Matching a wanted minimum direct gap within crystals of space group P2_1 that contain oxygen

This section looks for a minimum direct gap of 1.914 eV, within 0.060 eV, among 8 crystals of space group P2_1 that contain oxygen. We compute the minimum direct gap of each candidate separately, with SCAN in VASP 6.6.1. A separate relaxation with PBE gave the crystal structures used here. The mean atomic mass of each candidate is already known. The table lists it.

```
candidate,mean atomic mass (u)
SnSiO4,35.13
SiGeO4,27.45
Hf2S3O,78.19
LuTaO4,69.99
SiCO4,17.35
YTaO4,55.64
ScTaO4,48.32
HfTiO4,48.39
```

Earlier work on crystals of space group P2_1 that contain oxygen shows a trend. A higher mean atomic mass mostly comes with a smaller minimum direct gap. The next candidate is chosen with this in mind.

1. For SiCO4, the first candidate, the minimum direct gap is 6.504 eV.
2. Too high. The next candidate should have a higher mean atomic mass. Hf2S3O, at 78.19 u, gives 1.880 eV.

This crystal meets the target of 1.914 eV. No more candidates need testing.